### Mean nearest-neighbour distance of LuScO3 (P3m1) as a function of biaxial strain in the (0001) plane

Goal: find the biaxial strain in the (0001) plane at which the mean nearest-neighbour distance of LuScO3 (P3m1) equals 2.1632 Å to within 0.0009 Å. Method: SevenNet-l3i5+D3(BJ) calculations in SevenNet. The available settings are 0, +0.8, +1.6 and +2.4 %. Values between them cannot be run.

The first run, at 0 %, gives 2.1535 Å. At this point the result is too low. It is known that stretching a crystal usually moves its atoms apart. Applying this, the next setting is +1.6 %, and the run gives 2.1679 Å. A linear estimate from the last two runs puts the target near +1.08 %. We use the closest available setting, +0.8 %. It gives 2.1629 Å. The result meets the target of 2.1632 Å within the tolerance. The search stops here.

For reference, the runs described so far are given below in the order of calculation.

| strain (%) | mean nearest-neighbour distance (Å) |
|---|---|
| 0 | 2.1535 |
| 1.6 | 2.1679 |
| 0.8 | 2.1629 |